Take Si5GeN8 (Pm). Which biaxial strain in the (001) plane gives it a density of 3.467 g/cm³, to within 0.010 g/cm³? We'll find out by running MACE-MPA-0 in MACE 0.3.16. The choices are 0, +1.5, +3 and +4.5 %. Those are the only settings we can run.

Let's begin at 0 %. We get 3.536 g/cm³.

The last value was too high. We know stretching a crystal usually lowers its density. That tells us the side to search. +3 % is next, and it gives 3.406 g/cm³.

A linear estimate from the last two runs says about +1.6 %. Closest available is +1.5 %. It gives 3.470 g/cm³.

That is within the tolerance. We stop here.